I want to find the biaxial strain in the (001) plane at which the volume per atom of AlGa2As3 (Imm2) reaches 22.76 Å³, within 0.05 Å³, using PBEsol calculations in GPAW 26.7.0. For this, I am restricted to runs at -2, -1, 0, +1 and +2 %.

I started at 0 % and got 23.01 Å³. The current value is too high, and stretching a crystal usually gives it more volume. That points me to −2 %, which came out at 22.52 Å³. The linear estimate from the last two runs is about −1.0 %. I used −1 %, the closest setting, and got 22.77 Å³. Good enough: the result is within tolerance, and I made three runs in total.